The target is a mean nearest-neighbour distance of 2.6541 Å for InSe (P6_3/mmc), with a tolerance of 0.0010 Å. We vary the pressure and compute each setting with PBE+D3(BJ) in VASP. We restrict the calculations to the settings 0, 0.5, 1, 1.5 and 2 GPa, since the setup admits no others.

We start at 0 GPa and obtain 2.6613 Å.

So far the value is too high. We know that pressure usually brings the atoms closer together. The next run therefore uses 1 GPa and returns 2.6485 Å.

The last two runs define a line that meets the target at roughly 0.56 GPa. We take the nearest setting, 0.5 GPa, and get 2.6547 Å.

With this result inside the tolerance around the target of 2.6541 Å, the search concludes after three runs.